**Tuning the volume per atom of Si2Ge2SnC (P3m1): a search over strain along [0001] under uniaxial stress**

Runs with r2SCAN in VASP are used to determine the strain along [0001] under uniaxial stress at which Si2Ge2SnC (P3m1) has a volume per atom of 19.45 Å³, within 0.02 Å³. Results can only be obtained for -3, -2, -1 and 0 %.

The first run, at 0 %, gives 19.57 Å³.
At this stage the result is too high. It is known that stretching a crystal usually gives it more volume, so the search moved to −1 %, which gave 19.44 Å³.
This meets the target within the tolerance, so the search is complete after two runs.
By interpolation, a value of exactly 19.45 Å³ corresponds to about −0.92 %.